Here the aim is to find, among 11 crystals of space group P3m1, one with an effective electron mass of 0.23 mₑ, within 0.02 mₑ. The calculations use LDA in GPAW and cover one candidate at a time. Earlier calculations give the minimum direct gap for every candidate. They are listed below.

| candidate | minimum direct gap (eV) |
|---|---|
| AlGa3P4 | 1.42 |
| W3MoSe6S2 | 0.75 |
| LiInS2 | 0.58 |
| Zn8Te2Se3S3 | 0.31 |
| LaYO3 | 4.31 |
| InBN2 | 0.93 |
| PtSnS4 | 1.35 |
| AlBN2 | 5.32 |
| GaBN2 | 3.25 |
| ScInN2 | 1.60 |
| Ga2In2Se3S | 0.55 |

Earlier results for crystals of space group P3m1 show that those with a larger minimum direct gap mostly have a larger effective electron mass. This guides the choice.

The search begins with LaYO3, which gives 0.97 mₑ. This lies above the target. A crystal with a smaller minimum direct gap is tried next: Ga2In2Se3S, at 0.55 eV. The result is 0.10 mₑ. On a straight line through the last two points, the target lies at a minimum direct gap of about 1.11 eV. InBN2, with 0.93 eV, is nearest among those left. Its result is 0.21 mₑ. So this crystal meets the target of 0.23 mₑ. The search stops.